Task: find the pressure that brings the volume per atom of TiMoN2 (P6_3/mmc) to 9.50 Å³ (tolerance 0.02 Å³). Method: PBEsol, program: the unnamed code. The set of settings for which results can be obtained is limited to 0, 4, 8, 12 and 16 GPa.

The search begins at 16 GPa, where the value is 9.20 Å³. The value so far is too low. Since pressure lowers the volume per atom, the next run uses 8 GPa. It gives 9.40 Å³. The linear estimate from the last two runs is about 4.0 GPa. The next run is at the nearest setting, 4 GPa, and gives 9.51 Å³. This meets the target 9.50 Å³ within the tolerance. The search ends, having taken three runs.

The following table gives all runs in chronological order.

```
pressure (GPa)  volume per atom (Å³)
16                              9.20
8                               9.40
4                               9.51
```